The target is a band gap of 5.50 eV ± 0.01 eV for BN (zinc blende). The biaxial strain in the (001) plane is varied and each setting is evaluated with HSEsol in VASP 6.6.1. Input structures were relaxed with PBE in a separate step. Calculations are available only at the following settings: -2.4, -1.6, -0.8 and 0 %.

The first run, at -2.4 %, gives 5.41 eV. An extreme setting was tried first. Its result was too low, which leaves only the settings on one side of it. Of these, -1.6 % is run next and gives 5.50 eV. The target of 5.50 eV is thus reached within tolerance after two runs.